# Searching crystals that contain tin for a target band gap

The task is to find, among 9 crystals that contain tin, a crystal whose band gap is 0.647 eV within 0.080 eV. Calculations with LDA in VASP 6.6.1 treat one candidate after another. The structures used here had first been relaxed with r2SCAN. For every candidate, the mean atomic mass is known in advance:

| candidate | structure | mean atomic mass (u) |
|---|---|---|
| GeSnTe2 | R-3m | 111.6 |
| CdAg2SnTe4 | I-42m | 119.7 |
| Ba2TiSnO6 | P4/mmm | 53.7 |
| MgCu2SnSe4 | I-42m | 73.2 |
| Mg2GeSnSe6 | R3 | 71.4 |
| ZrSnPb2O6 | P4/mmm | 72.0 |
| Sn2SeS3 | Imm2 | 68.8 |
| CdCu2SnSe4 | I-42m | 84.3 |
| Mg2SiGeSn2O10 | Cm | 34.2 |

Among crystals that contain tin, a higher mean atomic mass has mostly gone with a smaller band gap in earlier results, and the search uses this.

1. We begin with Mg2GeSnSe6. Its band gap comes out as 0.000 eV.
2. Too low. The next candidate should have a lower mean atomic mass, so we take Ba2TiSnO6 (53.7 u). Its result is 1.762 eV.
3. Based on a straight line through the last two values, the target lies at a mean atomic mass of approximately 64.9 u. The closest candidate not yet calculated is Sn2SeS3, at 68.8 u, and its result is 0.612 eV.

The search ends with Sn2SeS3: its value of 0.612 eV meets the target.